**How the biaxial strain in the (010) plane controls the volume per atom of ZrTa2WC4 (Cmmm)**

We want to know the biaxial strain in the (010) plane for which the volume per atom of ZrTa2WC4 (Cmmm) comes to 11.98 Å³ within 0.03 Å³. Calculations with PBE, carried out in VASP, will tell us. For this task, the runs have been set up at 0, +1, +2 and +3 % and at no other settings.

We begin with a run at 0 %, which gives 11.39 Å³. Since the value is too low and stretching a crystal usually gives it more volume, there is no need to test settings on the other side. The next run, at +2 %, produces 11.78 Å³. If we draw a straight line through the two most recent results, it meets the target near +3.0 %. We therefore run at +3 %, the closest setting we can use, and get 11.97 Å³. The value 11.97 Å³ at +3 % meets the target, so we stop here, having made three runs.